At which thickness of a hydrogen-capped film with (110) faces does the ionisation energy of SiGe (zinc blende) reach 4.557 eV, within 0.010 eV? Calculations with PBE in Quantum ESPRESSO answer this. Results can be obtained at 5.9, 9.9, 13.9 and 17.8 Å only.

The search begins at 17.8 Å, which gives 4.463 eV.

The first run used an end setting. Its result is too low. So the remaining candidates all lie on one side. The run at 9.9 Å comes next. It yields 4.557 eV.

This lies within the tolerance. The search ends after two runs.